Calculations with HSE06 in VASP are used, one candidate at a time, to find which of 12 crystals of space group P4/nmm has a minimum direct gap of 4.0 eV to within 0.1 eV. All calculations start from structures relaxed earlier with r2SCAN.

For all candidates, the known mean atomic mass is given in the following table.

```
candidate  mean atomic mass (u)
NaCuSe                       55
LaCuSO                       63
KCdSb                        91
LaCuSeO                      74
MnPbSbF                     101
LaCuTeO                      87
NaCdSb                       86
NaMgAs                       41
BaCdPF                       75
NaMgBi                       85
SrHF                         36
CsMnBi                      132
```

Within crystals of space group P4/nmm, earlier results show that the minimum direct gap is mostly smaller where the mean atomic mass is higher. This tendency guides the selection.

The first candidate is BaCdPF, with a minimum direct gap of 1.9 eV. With the value too low, SrHF follows, having a lower mean atomic mass of 36 u. It gives 4.0 eV. The tolerance is satisfied, which identifies this crystal as the one the search was looking for.